# A search over crystals that contain tantalum for a target longitudinal speed of sound

The search runs over 8 crystals that contain tantalum. The target longitudinal speed of sound is 5.8 km/s, within 0.1 km/s. One candidate at a time gets a MACE-MPA-0 calculation in MACE 0.3.16. The mean atomic mass is available for all candidates. Here are the values:

```
candidate         mean atomic mass (u)
Ta2WMoC4 (Pmm2)                     86
Ta2SiC (Pmm2)                      100
TaNb (CsCl type)                   137
Ta6SiGe (Pm-3)                     148
TaNb7C4N4 (C2)                      58
HfTaGe2O8 (C222)                    53
TaSi7C8 (R3m)                       30
TiTaGe2 (Pmm2)                      94
```

Here is a rule of thumb for crystals that contain tantalum. When the mean atomic mass is higher, the longitudinal speed of sound is mostly lower. Earlier results support this, and we use it to choose.

We calculate TaSi7C8 first and get 9.1 km/s. The result is too high, so the next mean atomic mass should be higher. Ta2SiC has 100 u. It gives 4.7 km/s. Fit a line through the two latest results. It suggests a mean atomic mass of roughly 82 u. Among the rest, Ta2WMoC4 is closest with 86 u. That gives 6.5 km/s. Use the last two results for a linear estimate. It gives a mean atomic mass near 91 u. The best match left is TiTaGe2, at 94 u, which gives 4.7 km/s. Look at the window first. By our rule and the results, the mean atomic mass we want sits between 86 u and 94 u. Now look at what is left to try. Nothing untried lands between those two values. The nearest result came from Ta2WMoC4, with 6.5 km/s.